Using PBE in ABINIT, I calculate the volume per atom of 12 crystals that contain titanium one by one until one comes to 7.18 Å³, within 0.20 Å³.

For each candidate I already have the mean atomic mass, shown in the table below.

| candidate | structure | mean atomic mass (u) |
|---|---|---|
| ZrTiPb2O6 | Pmm2 | 65 |
| SrTiO3 | cubic perovskite | 37 |
| SrCaTi2O6 | Amm2 | 32 |
| ZrTiO4 | I4_1md | 34 |
| TiH2 | fluorite | 17 |
| BaTiAl2O6 | I-42m | 34 |
| TiSiSN2 | Cm | 27 |
| TiMoSi2 | P-6m2 | 50 |
| TiNbSi2 | Cmmm | 49 |
| SrTiO3 | Amm2 | 37 |
| Ti4CN3 | P4/mmm | 31 |
| ScTi2B6 | R-3m | 23 |

Earlier results for crystals that contain titanium show that those with a higher mean atomic mass mostly have a larger volume per atom. I use this to choose the next candidate. Starting with TiNbSi2, I find 15.36 Å³. I need a lower value, so I go to a crystal with a lower mean atomic mass. For TiH2, with 17 u, I get 7.21 Å³. This is the crystal I was after, which ends the search.